Matching a target ionisation energy across films that contain oxygen

Which of 12 films that contain oxygen reaches an ionisation energy of 5.3 eV, within 0.1 eV? We answer this with LDA in the unnamed code, calculating one candidate at a time.

From earlier calculations, the mean nearest-neighbour distance of every candidate is known:

| candidate | crystal structure | film | mean nearest-neighbour distance (Å) |
|---|---|---|---|
| BaBiClO2(100) | Cmcm | 11.6 Å | 2.402 |
| ZrTi3O8(010) | Cmmm | 9.8 Å | 1.893 |
| Ag2O(111) | Pn-3m | 8.0 Å | 2.015 |
| TiO2(100) | C2/m | 5.8 Å | 1.821 |
| MnO2(100) | Pnma | 4.5 Å | 1.783 |
| LaYO3(001) | C2/m | 17.2 Å | 2.250 |
| YBiTeO2(100) | I4mm | 3.9 Å | 2.288 |
| LuTaO4(010) | Pc | 10.1 Å | 1.956 |
| SiO2(101) | rutile | 9.0 Å | 1.711 |
| Li2SiO3(110) | Cmc2_1 | 9.2 Å | 1.672 |
| MgV2O6(110) | C2/m | 12.7 Å | 1.727 |
| CaMoO4(001) | I4_1/a | 13.8 Å | 1.863 |

The search draws on a trend from earlier results: films that contain oxygen with a larger mean nearest-neighbour distance mostly have a lower ionisation energy. We start with ZrTi3O8(010), whose ionisation energy comes out as 7.3 eV. Since the value is too high, we move to a larger mean nearest-neighbour distance and calculate YBiTeO2(100) (2.288 Å), which yields 4.7 eV. From a straight line through the last two points, the target lies at a mean nearest-neighbour distance near 2.197 Å. The nearest remaining crystal, LaYO3(001) at 2.250 Å, returns 5.3 eV. The result falls within the tolerance of the target, so this crystal is the one sought, found after three runs.